**Solution: picking one of the crystals of space group R-3m with a set band gap**

Sought is a crystal among 10 crystals of space group R-3m whose band gap lies within 0.060 eV of 0.877 eV. Calculations use optB88-vdW in CP2K 2026.2, one candidate after another. The crystal structures were relaxed beforehand with another method, PBEsol.

The mean atomic mass of each candidate is already known:

| candidate | mean atomic mass (u) |
|---|---|
| AgInTe2 | 119.5 |
| Li9PN2 | 10.1 |
| AuPt | 196.0 |
| CdAu | 154.7 |
| YSc3As4 | 65.4 |
| LaIr3 | 178.9 |
| ScGaN2 | 35.7 |
| Na4HgP2 | 50.6 |
| ScAlN2 | 25.0 |
| B | 10.8 |

For crystals of space group R-3m, earlier results suggest that a higher mean atomic mass mostly comes with a smaller band gap. The candidates are picked with this in mind.

First comes AuPt. Its band gap is 0.000 eV.

Below the target: a lower mean atomic mass is needed, and AgInTe2, at 119.5 u, gives 0.000 eV.

The result lies below the target, so ScAlN2, whose mean atomic mass is lower at 25.0 u, is tried. It gives 0.838 eV.

Since this result meets the target within the tolerance, this crystal is the answer.